The search concerns 10 crystals of space group R-3m, of which one with a volume per atom of 15.956 Å³ (within 0.800 Å³) is wanted. Each volume per atom is calculated separately with PBEsol in the unnamed plane-wave code. The mean atomic mass of each candidate is already known and is listed below.

```
candidate	mean atomic mass (u)
Cs4ZrGeCl12	62
MgSn2Bi2	136
FeCuSe2	69
Hf2PC	100
Hf5C2N3	96
Zr5C2N3	52
ZrTaSi2	82
LiFeO2	24
Ti5C2N3	31
Al2Cu3Ru3	68
```

The choice is guided by earlier results for crystals of space group R-3m, in which those with a higher mean atomic mass mostly have a larger volume per atom. MgSn2Bi2 is calculated first and yields 29.293 Å³. This is too high, so a crystal with a lower mean atomic mass is taken next: ZrTaSi2, with 82 u. It gives 17.735 Å³. Linear estimation from the last two results gives a mean atomic mass of about 74 u. The nearest remaining candidate, FeCuSe2 (69 u), is calculated and gives 15.825 Å³. The target is met by this crystal, so no further candidates are examined.